For Y2GaInO6 (R3), the pressure was sought at which the density equalled 5.94 g/cm³ to within 0.03 g/cm³. The density was calculated with LAK using VASP 6.6.1. The calculations were restricted to 0, 4, 8, 12 and 16 GPa, and no other settings were available.

A first calculation was carried out at 0 GPa and gave 5.79 g/cm³. The current value was too low, and because pressure raises the density, the search turned to the side this implied. At 4 GPa the result was 5.92 g/cm³. This met the target of 5.94 g/cm³ within the tolerance, and no further runs were made.